Here we're looking for the pressure that gives ZrHf2O6 (P-3m1) a lattice parameter c of 8.72 Å, within 0.01 Å. The calculations are done with PET-MAD-S 1.6 in UPET. We can only run it at 0, 2.5, 5 and 10 GPa, so those are the settings to pick from.

Starting at 0 GPa, we get 8.77 Å.

We know that pressure usually shortens the lattice parameters. With the current value too high, the sensible next step is 5 GPa, and that gives 8.71 Å.

This is close enough to 8.72 Å, within the tolerance, so the search is done after two runs.